# Which strain along [001] under uniaxial stress gives TaC (rock salt) the Drude plasma energy we want?

For TaC (rock salt), the aim is a Drude plasma energy of 8.375 eV, within 0.009 eV. The question is what strain along [001] under uniaxial stress gets there, and r2SCAN calculations in the unnamed plane-wave code answer it. Here the choice is restricted: a run can be set up at 0, +1.2, +2.4 and +3.6 %, but nowhere else.

The search opens at +3.6 %, with a result of 8.279 eV. A shortfall at the very edge of the range tells us where not to look. The search therefore continues on the one remaining side with +2.4 %, which returns 8.324 eV. Drawing a straight line through the last two results points to roughly +1.0 %. The closest setting on offer, +1.2 %, yields 8.379 eV. That is within the tolerance, so the search ends after three runs.

Here are all of those runs side by side, in the order in which they were carried out.

| strain (%) | Drude plasma energy (eV) |
|---|---|
| 3.6 | 8.279 |
| 2.4 | 8.324 |
| 1.2 | 8.379 |